### Finding a suitable effective hole mass among crystals that contain tin

The aim is to find, among 10 crystals that contain tin, a crystal with an effective hole mass of 1.511 mₑ, allowing 0.040 mₑ. Calculations with r2SCAN in VASP are done for one candidate after another.

For each candidate, the table below lists the minimum direct gap obtained in earlier calculations.

| candidate | structure | minimum direct gap (eV) |
|---|---|---|
| HfZn4SnO8 | P2/m | 2.299 |
| ZrSi2Ge4SnO16 | Cm | 2.852 |
| CdHgSnSe3 | P3m1 | 0.850 |
| Sc2SnTe4 | I-4m2 | 0.694 |
| Sn3P4 | P-43m | 1.174 |
| SiSn3O8 | C2/m | 2.114 |
| CsSnI2Br | Pmmm | 1.900 |
| BaTi2SnO7 | Imma | 1.697 |
| Si3SnO8 | P3m1 | 3.904 |
| ZnGe2SnN4 | Cm | 1.071 |

The choice of candidates is guided by earlier results for crystals that contain tin, in which a larger minimum direct gap usually came with a larger effective hole mass. For HfZn4SnO8, the first candidate, the calculated effective hole mass is 1.118 mₑ. Since the value is too low, we move to a crystal with a larger minimum direct gap, namely ZrSi2Ge4SnO16 at 2.852 eV. Its result is 1.483 mₑ. That crystal meets the target within the tolerance, so the search concludes here, having taken two runs.